**Finding the pressure that gives VMoN2 (P4/mmm) the wanted mean nearest-neighbour distance**

We look for the pressure at which VMoN2 (P4/mmm) has a mean nearest-neighbour distance of 2.108 Å, within 0.001 Å, and run PBE calculations in SIESTA 5.4.2 to find it. We can run the calculations only at 0, 3, 6 and 9 GPa.

Starting at 0 GPa, we obtain 2.129 Å.
The current value is too high. Physics tells us that pressure usually brings the atoms closer together. On that basis we pick 6 GPa next and get 2.115 Å.
A straight line through the last two points meets the target at roughly 9.0 GPa. At 9 GPa, the nearest setting, we get 2.108 Å.
With this result inside the tolerance, the search is complete.